At what biaxial strain in the (001) plane does the volume per atom of Sr2TiNbO6 (P4/mmm) reach 13.13 Å³, within 0.04 Å³? We answer this with r2SCAN calculations in the unnamed code. The settings open to us are limited to 0, +1.5, +3 and +4.5 %.

At 0 % the result is 12.58 Å³. Because stretching a crystal usually gives it more volume, a result that is too low calls for a move towards +3 %. That run gives 13.15 Å³. That meets the tolerance, and the search finishes after two runs.